Calculations with r2SCAN in VASP 6.6.1 were used to determine the biaxial strain in the (001) plane at which TaVO5 (Pnma) attains a density of 4.570 g/cm³, within 0.007 g/cm³. Only the settings -3.6, -2.4, -1.2 and 0 % are accessible in the present set of runs.

We started at 0 %, which gives 4.477 g/cm³. At this stage the result was too low. It is known that stretching a crystal usually lowers its density, so -2.4 % was chosen next, giving 4.568 g/cm³. No further settings were tried, as this value falls within the tolerance. The search thus required two runs.